Calculations with r2SCAN in VASP are used to find the pressure for which Ti8CN3 (P2/m) attains a lattice parameter c of 9.864 Å, to within 0.009 Å. The settings considered here are restricted to 0, 3, 6, 9 and 12 GPa.

At 9 GPa, a value of 9.771 Å is obtained.

It is known that pressure usually shortens the lattice parameters. With the current value too low, the calculation was therefore repeated at 3 GPa, which yielded 9.859 Å. This lies within the tolerance, and the search was concluded after two runs.